Search over share of Rb replaced by Cs for a given lattice parameter a in RbH (rock salt)

The aim is to find the share of Rb replaced by Cs at which the lattice parameter a of RbH (rock salt) comes to 6.26 Å, within 0.02 Å, using PBEsol calculations in the unnamed plane-wave code. Calculations can be carried out only at the following settings: 0, 25, 50, 75 and 100 %.

A first run at 25 % yields 6.03 Å.

This is too low, and one run does not show which way to go, so a second run is made at 75 %. It gives 6.19 Å.

Using a straight line through the last two runs, the estimate is about 97 %. The nearest setting, 100 %, yields 6.25 Å.

That result lies within the tolerance, so the search stops here after three runs.